Our task is to find a crystal. It should have a surface energy of 0.609 J/m², within 0.020 J/m². The candidates are 15 films that contain zinc, and we calculate them one by one with PET-MAD-S 1.6+D3(BJ) in UPET. We already know the mean nearest-neighbour distance for every candidate from earlier calculations. Here they are.

| candidate | crystal structure | film | mean nearest-neighbour distance (Å) |
|---|---|---|---|
| MgZn4SeS4(11-20) | R3m | 5.9 Å | 2.2978 |
| Zn3Cd2S5(11-20) | R3m | 3.9 Å | 2.2887 |
| Na4ZnCdS4(001) | I222 | 21.8 Å | 2.5404 |
| Zn5TeSeS3(100) | Imm2 | 6.0 Å | 2.3263 |
| Zn2Cd3Se2S3(11-20) | R3m | 8.1 Å | 2.3996 |
| ZnSe(11-20) | wurtzite | 8.1 Å | 2.3901 |
| ZnSnAsP(010) | Cc | 12.2 Å | 2.4131 |
| Zn4CdSe4S(100) | Imm2 | 6.0 Å | 2.3727 |
| ZnGaPS(11-20) | R3m | 5.7 Å | 2.2933 |
| KZnP(11-20) | P6_3/mmc | 8.1 Å | 2.5402 |
| ZnCd2Te3(010) | Imm2 | 13.5 Å | 2.6873 |
| Zn3Si2GeN6(10-10) | P31m | 4.7 Å | 1.7575 |
| ZnTe(110) | zinc blende | 6.6 Å | 2.5901 |
| Zn5Te3Se2(11-20) | R3m | 8.4 Å | 2.4957 |
| ZnHgTeSe(11-20) | R3m | 4.3 Å | 2.5093 |

Earlier results for films that contain zinc show a trend. Those with a larger mean nearest-neighbour distance mostly have a lower surface energy. We use this to guide our choice.

The search starts at ZnHgTeSe(11-20). There the surface energy is 0.265 J/m². The target is higher than this. We move to a crystal with a smaller mean nearest-neighbour distance. That is MgZn4SeS4(11-20), at 2.2978 Å. The result is 0.660 J/m². A linear estimate from the last two results places the target near a mean nearest-neighbour distance of 2.3251 Å. The closest remaining candidate is Zn5TeSeS3(100), at 2.3263 Å, giving 0.623 J/m². This crystal fits. The search is over.